Target: a band gap of 6.40 eV for BaLiF3 (cubic perovskite), within 0.01 eV. Setting to vary: strain along [001] under uniaxial stress. Each value is calculated with LDA in SIESTA 5.4.2. The available settings are 0, +1, +2 and +3 %. No other values can be run.

Starting at 0 % gives 6.64 eV. The first run used the setting at one end of the range, and its value came out too high. Only settings on one side remain, so +1 % is next. It gives 6.56 eV. From the last two runs, a linear estimate gives about +3.0 %. The closest setting we can use is +3 %. This gives 6.40 eV. The result lies within the tolerance, so the search is over.